# In search of the right pressure: the mean nearest-neighbour distance of BaSi2 (P6/mmm)

At which pressure does the mean nearest-neighbour distance of BaSi2 (P6/mmm) reach 2.7066 Å, within 0.0010 Å? Calculations with PBEsol in the unnamed code are used to answer this question. Within this study, a crystal can be computed at 0, 0.5, 1, 1.5 and 2 GPa only.

At 0 GPa, the starting point, the calculation returns 2.7205 Å. It is well established that pressure usually brings the atoms closer together. As the current result was too high, the setting 0.5 GPa was the sensible next choice, and it returned 2.7134 Å. Drawing a straight line through the last two points places the target near 0.98 GPa. The run is made at 1 GPa, the nearest possible setting, and returns 2.7066 Å. With this result inside the tolerance, the search is complete after three runs.

Taken together, the runs described above are set out in the table that follows, in chronological order.

| pressure (GPa) | mean nearest-neighbour distance (Å) |
|---|---|
| 0 | 2.7205 |
| 0.5 | 2.7134 |
| 1 | 2.7066 |